We want the share of In replaced by Al at which YSc2In2N5 (C2/m) has a formation energy of −1.216 eV/atom, give or take 0.020 eV/atom. To find it we run r2SCAN calculations with GPAW. Now, runs can be done at 0, 25, 50 and 75 %, but not at any other setting.

Our opening run at 50 % yields −1.425 eV/atom. The value falls short, and with only one point we don't know which way to go. A second run at 75 % gives −1.544 eV/atom. The linear estimate from the last two runs is about 6 %. We take 0 %, as close as we can get, which gives −1.211 eV/atom. That result is within the tolerance, and the search ends.